The longitudinal speed of sound across crystals of space group Pnnm and how to hit a target

This section looks for a crystal among 12 crystals of space group Pnnm whose longitudinal speed of sound is 6.017 km/s, give or take 0.200 km/s. Candidates are calculated one by one with PET-OMAD-S in UPET. From earlier calculations, we have the following values of mean nearest-neighbour distance for the candidates.

| candidate | mean nearest-neighbour distance (Å) |
|---|---|
| RuP2 | 2.2720 |
| FeSe2 | 2.3273 |
| FeP2 | 2.2133 |
| CaI2 | 3.0854 |
| SrCl2 | 2.8656 |
| FeTe2 | 2.5209 |
| CaBr2 | 2.8667 |
| CaF2 | 2.2413 |
| RuAs2 | 2.4369 |
| FeS2 | 2.1926 |
| CdCl2 | 2.5937 |
| FeAs2 | 2.3325 |

Earlier results for crystals of space group Pnnm show that those with a larger mean nearest-neighbour distance mostly have a lower longitudinal speed of sound, which helps guide the choice here. First up is RuP2, which gives 7.291 km/s. The last result is too high, which points to a crystal with a larger mean nearest-neighbour distance. For FeTe2, with 2.5209 Å, we get 4.784 km/s. The last two results, joined by a straight line, suggest a mean nearest-neighbour distance of about 2.3985 Å. The closest remaining match is RuAs2, with 2.4369 Å, giving 5.812 km/s. A linear estimate from the last two results points to a mean nearest-neighbour distance near 2.4201 Å. The nearest remaining candidate is FeAs2, at 2.3325 Å, which yields 5.872 km/s. It therefore matches the target of 6.017 km/s, and the search is complete.